The aim is to find, among 11 point defects in crystals that contain antimony, a crystal whose defect formation energy equals 1.50 eV to within 0.09 eV. Candidates are evaluated successively by LDA calculations with CP2K. For each candidate, the maximum shift of a host atom has been determined in earlier calculations. These values are collected below.

| candidate | crystal structure | defect | max. shift of a host atom (Å) |
|---|---|---|---|
| GeBi2Sb2Te7 | P3m1 | Bi-on-Sb antisite (site 1 of 2), cell of 36 atoms | 0.059 |
| ZnGeSb2 | I-42d | Sb vacancy, cell of 31 atoms | 0.519 |
| GeSb2Te3S | R3m | S vacancy, cell of 27 atoms | 0.230 |
| Bi3SbTe6 | – | Te vacancy (site 5 of 6), sheet, cell of 19 atoms | 0.160 |
| Al6GaSb2As5 | R3m | Cu interstitial, cell of 43 atoms | 0.114 |
| Al4SbAs2P | P-42m | As-on-Sb antisite, cell of 64 atoms | 0.133 |
| Al2Ga3Sb4As | Imm2 | Ga-on-Al antisite (next to 2 As and 2 Sb), cell of 50 atoms | 0.009 |
| GaIn2Sb3 | P3m1 | Sb vacancy (next to 4 In), cell of 23 atoms | 0.931 |
| Al8Sb3As2P3 | P3m1 | Sb-on-Al antisite (next to 1 As and 3 Sb), cell of 48 atoms | 0.844 |
| Sb2Te3 | R-3m | H interstitial, cell of 36 atoms | 0.208 |
| GeBiSb3Te7 | P3m1 | Sb vacancy (site 2 of 3), cell of 35 atoms | 0.172 |

Earlier results for point defects in crystals that contain antimony show that those with a larger maximum shift of a host atom mostly also have a higher defect formation energy. This tendency guides the choice of candidates.

1. For the first candidate, the Sb vacancy in GaIn2Sb3, the calculation yields 2.21 eV.
2. With the result too high, the Sb-on-Al antisite in Al8Sb3As2P3 is selected for its smaller maximum shift of a host atom (0.844 Å). Its calculated value is 2.01 eV.
3. A linear estimate from the two most recent results suggests a maximum shift of a host atom of approximately 0.622 Å. The nearest remaining candidate is the Sb vacancy in ZnGeSb2, with 0.519 Å, which yields 1.81 eV.
4. A linear estimate places the target at a maximum shift of a host atom of about 0.015 Å. Among the candidates still available, the Ga-on-Al antisite in Al2Ga3Sb4As (0.009 Å) lies nearest and returns 0.22 eV.
5. The result being too low, the search proceeds to the S vacancy in GeSb2Te3S, whose maximum shift of a host atom of 0.230 Å is larger. It returns 1.43 eV.

Accordingly, this is the crystal in question, and the search ends here.